Among 10 films with (11-20) faces that contain phosphorus, I searched for one with an electron affinity of 3.55 eV, to within 0.02 eV, calculating candidates one by one with PBE0@PBE in GPAW 26.7.0. Before these calculations I relaxed the structures with PBEsol.

I list the band gap of each candidate here, as known from earlier calculations.

```
candidate,crystal structure,film,band gap (eV)
AlGa2AsP2(11-20),P3m1,7.8 Å,2.489
AlGaSbP(11-20),R3m,4.1 Å,3.006
Al2GaAs2P(11-20),P3m1,4.0 Å,3.294
AlInP2(11-20),R3m,8.0 Å,2.757
Mg2PCl(11-20),P-6m2,9.0 Å,3.351
AlTlAsP(11-20),P3m1,8.2 Å,2.409
AlP(11-20),wurtzite,9.7 Å,3.255
GaIn2P3(11-20),P3m1,4.1 Å,3.186
Al2AsP(11-20),R3m,9.9 Å,2.124
Cd2PI(11-20),P3m1,8.7 Å,2.792
```

Among films with (11-20) faces that contain phosphorus, a larger band gap has mostly gone with a smaller electron affinity in earlier results, so I let that guide which candidate to try.

My first calculation is for AlTlAsP(11-20). The result is 3.61 eV.

The result is too high. Next is AlGa2AsP2(11-20), whose band gap is larger at 2.489 eV, and it gives 3.64 eV.

Against the rule of thumb, AlGa2AsP2(11-20) takes the value further from the target. So the band gap is not the only factor, and the search continues. To bring the value down I go to a larger band gap: Cd2PI(11-20) at 2.792 eV gives 3.29 eV.

The value falls short, so the next candidate is AlInP2(11-20), with the smaller band gap of 2.757 eV. I get 3.54 eV.

The result is close enough to 3.55 eV, which makes this the crystal I was after.